Searching crystals of four elements for a target Young's modulus

The target is a Young's modulus of 39.08 GPa with a tolerance of 7.00 GPa, among 14 crystals of four elements. Calculations use SevenNet-0+D3(BJ) in SevenNet 0.13.0, one candidate at a time.

The mean nearest-neighbour distance of every candidate is known from earlier calculations and listed below.

| candidate | mean nearest-neighbour distance (Å) |
|---|---|
| In2Cd3GeO8 (Cm) | 2.053 |
| MgZnSn2O6 (Pm) | 2.042 |
| NaTi2BiO6 (Fm-3m) | 2.092 |
| Mg2Zn5Te6S (R3m) | 2.605 |
| Li6LaYBi4 (P2/m) | 2.854 |
| Li3PSe3S (Cm) | 2.247 |
| Al4GaInN6 (Pm) | 1.914 |
| Al3GaB2P6 (Pm) | 2.140 |
| ScGa2InO6 (R3) | 1.987 |
| ZrHf2Se4S2 (Cm) | 2.593 |
| AlGa2InO6 (R3) | 1.940 |
| Li6LaYSb4 (P2/m) | 2.783 |
| Mg2ZrTi3O10 (Cm) | 1.922 |
| KLiBi2O6 (R3) | 2.166 |

In earlier results on crystals of four elements, the Young's modulus was mostly lower for those with a larger mean nearest-neighbour distance. This trend guides the choice. The search starts with Mg2ZrTi3O10, which yields 158.19 GPa. The value is too high. Moving to a larger mean nearest-neighbour distance, we take ZrHf2Se4S2, whose mean nearest-neighbour distance is 2.593 Å, and obtain 53.27 GPa. A straight line through the two latest results reaches the target at a mean nearest-neighbour distance near 2.684 Å. Mg2Zn5Te6S has the closest mean nearest-neighbour distance of the remaining crystals, 2.605 Å, and yields 37.79 GPa. This crystal is the match, and the search concludes.